To identify a crystal with a minimum direct gap of 0.643 eV (tolerance 0.100 eV) among 12 crystals of space group Cmc2_1, candidates were calculated sequentially with HSE06 in VASP. Values of formation energy for each candidate, from earlier calculations, are listed below.

```
candidate   formation energy (eV/atom)
Ag2SiTe3                         −0.17
Ag2SnTe2Se                       −0.25
Mg2CdSeS2                        −1.26
Cu2SiS3                          −0.57
Ag2SiSe3                         −0.37
Sr2ZnAsP                         −1.07
TaZn2N3                          −0.61
Zn2GaNO2                         −1.22
Si3GeC2                           0.07
BaSnPbO4                         −1.86
BaMgF4                           −3.89
K2S3                             −0.86
```

For crystals of space group Cmc2_1, earlier results indicate that a higher formation energy mostly goes with a smaller minimum direct gap. The next candidate is chosen on this basis.

Zn2GaNO2 is calculated first and gives 2.609 eV. The result exceeds the target. The next candidate has a higher formation energy: Ag2SnTe2Se (−0.25 eV/atom), which gives 0.639 eV. This crystal is the one sought, and the search ends.